Goal: a volume per atom of 10.899 Å³ for GaN (zinc blende), within 0.020 Å³, by choice of biaxial strain in the (001) plane. The runs are done with LDA in SIESTA 5.4.2. The calculations can be set up for the following settings and no others: -2.4, -1.2, 0, +1.2 and +2.4 %.

The first run, at +2.4 %, gives 11.387 Å³.

It is known that stretching a crystal usually gives it more volume. The value so far is too high, so the next run uses +1.2 %, with a result of 11.277 Å³.

The last two runs define a line that meets the target near -2.9 %. Running at -2.4 %, the nearest setting, gives 10.904 Å³.

The value is close enough to the target, so the search ends after three runs.